At which pressure does Zr2HfTiO8 (P-4m2) have a minimum direct gap of 2.82 eV, within 0.01 eV? We answer this question with r2SCAN calculations in VASP. The calculations use crystal structures that we relax beforehand with PBEsol. We can only run the calculations at 0, 4, 8 and 16 GPa.

We begin with a run at 4 GPa, which gives 2.74 eV. The value lies below the target. Since a single run does not tell us the direction, we try 16 GPa next and obtain 2.82 eV. The result falls within the tolerance, so no further run is needed.